I ask at which biaxial strain in the (001) plane the mean nearest-neighbour distance of Al9CuAg2 (P4/mmm) reaches 2.7952 Å, within 0.0010 Å, and answer it with r2SCAN calculations in VASP 6.6.1. Only the settings 0, +0.8, +1.6 and +2.4 % are open to calculation.

The first run, at 0 %, gives 2.7836 Å. I next try +1.6 %, because the current value is too low and stretching a crystal usually moves its atoms apart. The run gives 2.8034 Å.

From the last two runs, a straight line points to about +0.94 %. At +0.8 %, the nearest available setting, the result is 2.7949 Å. This result lies close enough to 2.7952 Å, and the search ends after three runs.